Si3Ge2SnC2 (Pm): lattice parameter b controlled by pressure

This entry determines the pressure at which the lattice parameter b of Si3Ge2SnC2 (Pm) reaches 2.9812 Å, within 0.0080 Å, using r2SCAN calculations in VASP. The data cover the settings 0, 5, 10, 15 and 20 GPa and no others.

The first run, at 10 GPa, gives 3.0502 Å. It is known that pressure usually shortens the lattice parameters. With the current value too high, the next run uses 15 GPa and yields 3.0151 Å.

The last two runs, joined by a straight line, point to roughly 19.8 GPa. 20 GPa is the closest setting available and yields 2.9830 Å. With that, the result lies within the tolerance, and the search stops after three runs.